Of 13 films with (11-20) faces that contain tellurium, I want the one whose ionisation energy is 5.41 eV, within 0.04 eV. Calculations with PBE in the unnamed code are done for one candidate at a time. Earlier calculations already give the mean nearest-neighbour distance for every candidate. These values are collected in the following table.

| candidate | crystal structure | film | mean nearest-neighbour distance (Å) |
|---|---|---|---|
| HgZnTe2(11-20) | R3m | 9.0 Å | 2.686 |
| Be3CdTe2S2(11-20) | R3m | 9.8 Å | 2.249 |
| Sn4PbTe2S3(11-20) | R3m | 4.3 Å | 2.746 |
| MgZn2Te3(11-20) | P3m1 | 8.9 Å | 2.656 |
| Cd2TeSe(11-20) | P3m1 | 9.1 Å | 2.681 |
| Hg5Te3Se2(11-20) | R3m | 9.2 Å | 2.707 |
| CdSnTe3(11-20) | R3m | 4.4 Å | 2.861 |
| CdPbTeS(11-20) | R3m | 8.5 Å | 2.607 |
| GeTe(11-20) | R3m | 8.5 Å | 2.809 |
| CdHg2Te2Se(11-20) | P3m1 | 4.6 Å | 2.706 |
| GeSnTeSe(11-20) | R3m | 10.6 Å | 2.703 |
| Mg2Cd2TeSe3(11-20) | P3m1 | 11.0 Å | 2.616 |
| Mg2Zn8Te5S5(11-20) | – | 8 Å, Te at the surface | 2.399 |

For films with (11-20) faces that contain tellurium, those whose mean nearest-neighbour distance is larger have mostly had an ionisation energy that is lower, according to earlier results. That guides which candidate comes next. First candidate: Mg2Cd2TeSe3(11-20), with an ionisation energy of 5.76 eV. The result is above the target. I turn to a crystal with a larger mean nearest-neighbour distance, GeTe(11-20) (2.809 Å), which gives 4.77 eV. The last two results, on a straight line, call for a mean nearest-neighbour distance near 2.684 Å. HgZnTe2(11-20) comes closest with 2.686 Å and gives 5.13 eV. Below target. The next choice is MgZn2Te3(11-20), with a smaller mean nearest-neighbour distance of 2.656 Å, giving 5.43 eV. So this is the crystal that fits the target of 5.41 eV. The search ends after four runs.